This section looks for the biaxial strain in the (0001) plane at which the density of In2AsN (R3m) is 5.860 g/cm³, within 0.009 g/cm³. All runs use MACE-MPA-0 in MACE. Calculations can be carried out only at the following settings: -0.8, 0, +0.8 and +1.6 %.

At 0 %, the first run gives 5.920 g/cm³. At this stage the value is too high. Given that stretching a crystal usually lowers its density, +1.6 % is the setting to try next, and it gives 5.801 g/cm³. A straight line through the last two runs reaches the target at about +0.81 %. The nearest available setting is +0.8 %, which gives 5.860 g/cm³. This is within the tolerance of the target, and the search ends.